Goal: a density of states near the Fermi level of 0.492 states/eV per atom (tolerance 0.010 states/eV per atom) among 8 crystals of space group P-62m. Method: AM05 in VASP, one candidate per run. Structural relaxation was done separately, with PBEsol, before these runs. For every candidate, the mean atomic mass was known beforehand. It is listed below.

```
candidate  mean atomic mass (u)
Ta2WN3                       98
Zr2P                         71
Ta2MoN3                      83
Ta2RuN3                      84
Hf2P                        129
Mn2P                         47
TiPdGe                       76
Ti2P                         42
```

To choose among the candidates, I rely on earlier results for crystals of space group P-62m, which show that those with a higher mean atomic mass mostly have a lower density of states near the Fermi level.

1. I started with Ti2P and obtained 0.849 states/eV per atom.
2. To bring the value down, I picked Ta2WN3, with a higher mean atomic mass (98 u), and got 0.485 states/eV per atom.

This is the crystal the search was meant to find, and no further candidates need checking.